The search covers 11 crystals of space group Pm. The target is a band gap of 1.416 eV with a tolerance of 0.100 eV, and each candidate is calculated singly with HSE06 in VASP 6.6.1.

The following table gives the known mean atomic mass of each candidate.

```
candidate    mean atomic mass (u)
Si3CN4                      19.04
SnPbTeSe                   133.12
Sc3AlGa4As8                 65.01
Ga4SbAs3                    78.18
Ge3PbTe4                   116.94
SiSn5N8                     52.41
Bi2SbAs5Te6                119.99
Si3Sn3N8                    39.46
SiGe5N8                     35.95
Bi3As5Te6                  126.22
Sb3As5Te6                  107.53
```

In crystals of space group Pm, the band gap and the mean atomic mass have mostly varied in opposite directions in earlier results. The search relies on this tendency when choosing candidates.

1. The first candidate is Bi2SbAs5Te6. Its band gap comes out as 0.000 eV.
2. The result is below the target. Moving to a lower mean atomic mass leads to Ga4SbAs3, whose mean atomic mass is 78.18 u. The calculation gives 0.512 eV.
3. Too low a value calls for a lower mean atomic mass. The candidate SiSn5N8, with 52.41 u, is calculated next and gives 1.892 eV.
4. A straight line through the last two results puts the target at a mean atomic mass of about 61.30 u. Of the remaining candidates, Sc3AlGa4As8 comes nearest, with 65.01 u. It gives 1.443 eV.

This crystal meets the target of 1.416 eV within the tolerance. Four runs were needed in total.